## Pressure as a control on the mean nearest-neighbour distance of Zr (bcc)

Which pressure gives Zr (bcc) a mean nearest-neighbour distance of 3.090 Å, within 0.001 Å, is the question here, and calculations with r2SCAN in GPAW settle it. Only the settings 0, 0.5, 1 and 1.5 GPa enter the calculations, so the answer must come from among them.

A first run at 1 GPa returns 3.085 Å. The value so far is too low. Since pressure usually brings the atoms closer together, the search moves to 0 GPa, which gives 3.096 Å. The linear estimate from the last two runs points to about 0.55 GPa. We run the nearest available setting, 0.5 GPa, and obtain 3.090 Å. This is within the tolerance of the target value, so the search ends.

All of these runs appear in the following table, in the order in which they were carried out.

```
pressure (GPa)  mean nearest-neighbour distance (Å)
1                                             3.085
0                                             3.096
0.5                                           3.090
```